Screening of crystals of four elements for a chosen elastic constant C44

Here the question is which of 11 crystals of four elements reaches an elastic constant C44 of 35.2 GPa within 4.0 GPa, answered by calculating one candidate at a time with MACE-MPA-0 in MACE.

Earlier calculations provide the volume per atom of each candidate, as given in the table below.

| candidate | structure | volume per atom (Å³) |
|---|---|---|
| CoNi2TeO6 | R3 | 10.951 |
| FeCoRuSi | F-43m | 12.169 |
| Y4GaAgHg2 | R-3m | 24.767 |
| AlGaInAs3 | P3m1 | 25.583 |
| Sr2CdOsO6 | Fm-3m | 14.383 |
| La2YAl3O9 | P4/mmm | 10.828 |
| La4Zr2HfO12 | R-3 | 13.984 |
| ZrNbSi2O8 | I-4m2 | 11.110 |
| AlGaMo4C2 | P-6m2 | 13.257 |
| Sc4ZnCdO8 | R3m | 13.137 |
| TiAgRhRu | F-43m | 15.277 |

Among crystals of four elements, a larger volume per atom has mostly gone with a lower elastic constant C44 in earlier results, and the choice of candidates follows this trend. The first candidate is Y4GaAgHg2, with a calculated elastic constant C44 of 21.0 GPa. Since the value is below the target, the next choice is TiAgRhRu, whose volume per atom is smaller at 15.277 Å³. The result is 36.0 GPa. The search thus ends with this crystal, which meets the target within the tolerance.